Which of these 8 crystals that contain aluminium has a net spin moment per atom of 0.26 μB, within 0.04 μB? The net spin moment per atom is calculated with WC in GPAW, one candidate at a time. Before these calculations, all structures had been relaxed with PBE. The table below lists the density of states near the Fermi level of each candidate, as found in earlier calculations.

| candidate | structure | DOS within 0.2 eV of the Fermi level (states/eV per atom) |
|---|---|---|
| Al2CoRh | P4/mmm | 0.35 |
| Mn3Al | Fm-3m | 1.40 |
| AlFe3 | Fm-3m | 0.89 |
| MnAlNi | P6_3/mmc | 0.66 |
| Mn4AlGaP4 | C2/m | 0.86 |
| Mn4AlGaB4 | C2/m | 0.57 |
| Al2CoNi2Pt | P4mm | 0.85 |
| La2AlFeO6 | P4/mmm | 0.27 |

Earlier results for crystals that contain aluminium show that those with a higher density of states near the Fermi level mostly have a larger net spin moment per atom. This helps decide which candidate to try next.

The first candidate is Al2CoRh, with a net spin moment per atom of 0.06 μB.

The result is below the target, so the next candidate should have a higher density of states near the Fermi level. Mn4AlGaB4, with 0.57 states/eV per atom, comes out at 0.16 μB.

From the last two results, a straight line suggests a density of states near the Fermi level of roughly 0.79 states/eV per atom. We try Al2CoNi2Pt (0.85 states/eV per atom), the nearest remaining, and get 0.23 μB.

This is the crystal the search was after, found after three runs.